Search among crystals that contain beryllium for a target transverse speed of sound

The aim was to find which of 12 crystals that contain beryllium had a transverse speed of sound of 3.173 km/s, within 0.200 km/s. The transverse speed of sound was calculated for one candidate at a time with PET-MAD-S 1.6 in UPET. Earlier calculations had already given the volume per atom for every candidate. These values are shown in the table.

```
candidate       structure  volume per atom (Å³)
Be6TeS5                Cm                15.573
Be2Cd3Se4S          I-4m2                22.933
Be2Cd2Te3Se           R3m                27.043
BeAg2PbS4           I-42m                21.971
BeGeAs2              P3m1                20.053
CaBe2N2             P-3m1                 9.118
BeAuSb             P6_3mc                20.454
Be2PbP2             P-3m1                17.098
BeAg2SnSe4          I-42m                24.483
Be3CdSeS3            Amm2                17.761
Be2C         antifluorite                 6.748
Zn3Be2Se4S          I-4m2                19.770
```

Earlier results for crystals that contain beryllium showed that those with a larger volume per atom mostly had a lower transverse speed of sound. This trend guided the choice of candidates.

The first candidate was Be2C, with a calculated transverse speed of sound of 9.488 km/s.

The result lay above the target. The next candidate, BeAg2PbS4, had a larger volume per atom (21.971 Å³) and gave 1.884 km/s.

A straight line through the last two results put the target at a volume per atom of about 19.390 Å³. Of the remaining candidates, Zn3Be2Se4S came nearest (19.770 Å³) and gave 2.899 km/s.

Below target, so the search moved to a smaller volume per atom: Be3CdSeS3 (17.761 Å³) gave 3.117 km/s.

The match was found here, after four runs.